### Target electron affinity for PbTe (rock salt): search over thickness of a film with (110) faces

The aim is to find the thickness of a film with (110) faces at which the electron affinity of PbTe (rock salt) reaches 4.173 eV, within 0.020 eV. This is determined by calculations with LDA in GPAW 26.7.0. Runs can be performed at 4.5, 9, 13.5 and 18.1 Å, and at no other setting.

Starting at 13.5 Å, the calculation returns 4.291 eV. Too high so far. The direction cannot be inferred from a single run, so the next run is at 18.1 Å, with a result of 4.330 eV. Since the result moved away from the target, the next setting, 9 Å, lies on the other side. It gives 4.176 eV. The deviation from the target is within the tolerance. The search therefore ends.